Locating the pressure at which ZnS (zinc blende) reaches a target shortest interatomic distance

For ZnS (zinc blende), we vary the pressure until the shortest interatomic distance matches 2.158 Å within 0.010 Å. All runs use r2SCAN in the unnamed plane-wave code. The available settings are limited to -2, 0, 0.9, 2.1, 9, 15, 22.5 and 30 GPa.

The search begins at 0 GPa, which gives 2.334 Å.
We know that pressure usually brings the atoms closer together. As the present value is too high, the search continues with 0.9 GPa and obtains 2.325 Å.
The last two runs define a straight line that meets the target at about 17.60 GPa. We therefore calculate at 15 GPa, the nearest option, which gives 2.227 Å.
From a straight line through the two most recent runs, the target lies at roughly 24.93 GPa. At 22.5 GPa, the closest available setting, we find 2.191 Å.
A linear estimate from the last two runs places the target near 29.37 GPa. We run the closest available setting, 30 GPa, and obtain 2.161 Å.
This lies within the tolerance of the target, and the search ends here.